The band gap of crystals that contain sodium: a screening

Among 13 crystals that contain sodium, we look for one that reaches a band gap of 2.44 eV, within 0.09 eV, calculating each candidate with PBEsol+SOC in FLEUR. PBEsol provides the relaxed crystal structures that these calculations start from.

Each candidate comes with a known mean atomic mass, as listed below:

```
candidate,structure,mean atomic mass (u)
Na2Te,antifluorite,57.9
Na2MgSn,P6_3/mmc,47.2
Na2Se,antifluorite,41.7
Na2O,antifluorite,20.7
Na4SeS,Pmmn,33.8
Na4SeS,P4/mmm,33.8
NaInO,P4/mmm,51.3
NaAuSe,P4/nmm,99.6
NaAuS,P6_3/mmc,84.0
NaAgSe,P4/nmm,69.9
Na2TaNbO6,P4/m,41.6
Na2S,antifluorite,26.0
NaTaO3,P4/mbm,50.4
```

Among crystals that contain sodium, a higher mean atomic mass mostly goes with a smaller band gap, as earlier results show. The search uses this to choose its candidates. A first calculation for Na4SeS (Pmmn) yields 2.06 eV. Since the value is too low, we choose Na2S, with a lower mean atomic mass of 26.0 u. The calculation gives 2.40 eV. That matches the target of 2.44 eV, and the search stops after two runs.